Setting the band gap of TiGeO4 (F-43m) by adjusting the biaxial strain in the (001) plane

At which biaxial strain in the (001) plane does the band gap of TiGeO4 (F-43m) come to 4.065 eV, within 0.006 eV? This is determined here with LDA calculations carried out in GPAW. The crystal structures used here had been relaxed beforehand with PBE. It should be kept in mind that the runs are restricted to the settings -4.5, -3, -1.5 and 0 %.

The search begins at 0 %, where the result is 4.081 eV.

The search began at one of the two extreme settings, and the value obtained there was too high. This leaves only the settings on a single side as options, and -3 % was run next. It gave 4.048 eV.

A straight line through the last two results reaches the target at about -1.5 %. The nearest available setting is -1.5 %, which gives 4.080 eV.

Since the target of 4.065 eV falls between the results for -3 % and -1.5 %, and these are neighbouring settings, no setting in between is available to try. Neither result is within the tolerance, so the search stops here. The better of the two is -1.5 %, with 4.080 eV, and interpolating linearly gives about -2.2 % as the point where the target would be met.